Screening of single layers that contain carbon for a chosen value of the electron affinity

Using GPAW at the PBE level, I search 8 single layers that contain carbon for an electron affinity of 2.62 eV, with a tolerance of 0.04 eV, calculating one candidate at a time. The table gives the mean nearest-neighbour distance of every candidate, as obtained in earlier calculations.

| candidate | mean nearest-neighbour distance (Å) |
|---|---|
| Si3GeC4 | 1.8013 |
| SiC | 1.7913 |
| SiGe3C4 | 1.8323 |
| Si7C | 2.0252 |
| Si3C5 | 1.5922 |
| Si5C3 | 1.8650 |
| GeC | 1.8791 |
| GeSiC2 | 1.8108 |

I guide the selection by a trend seen in earlier results for single layers that contain carbon: a larger mean nearest-neighbour distance mostly comes with a larger electron affinity.

1. A first calculation for GeC yields 2.76 eV.
2. The value lies above the target, so I select Si5C3, with a smaller mean nearest-neighbour distance of 1.8650 Å. I find 3.59 eV.
3. Contrary to the rule of thumb, Si5C3 lies further from the target, which shows that the mean nearest-neighbour distance alone does not decide the outcome. With the result above the target, I move to SiC, whose mean nearest-neighbour distance of 1.7913 Å is smaller. The calculation gives 2.51 eV.
4. Drawing a straight line through the two most recent results, I place the target at a mean nearest-neighbour distance of about 1.7988 Å. Among those left, Si3GeC4 (1.8013 Å) lies nearest and gives 2.60 eV.

This crystal is the one sought, as its value is close enough to 2.62 eV to meet the tolerance.